In-plane stress of LaAlO3 (cubic perovskite) as a function of biaxial strain in the (001) plane

Calculations with r2SCAN in GPAW are used to find the biaxial strain in the (001) plane at which the in-plane stress of LaAlO3 (cubic perovskite) comes to -8.53 GPa, allowing a deviation of 0.80 GPa. The available settings are restricted to -2, -1, +1 and +2 %, and no intermediate values can be computed.

At +2 %, the starting point, the result is 7.09 GPa. At this stage the result is too high. It is known that more stretching needs more tensile stress, and the search therefore moves to +1 %, where the value is 3.73 GPa.

A linear estimate from the last two results places the target near -2.6 %. The run is therefore made at -2 %, the closest setting available, and yields -8.70 GPa. This value lies within the tolerance, so no further runs are needed.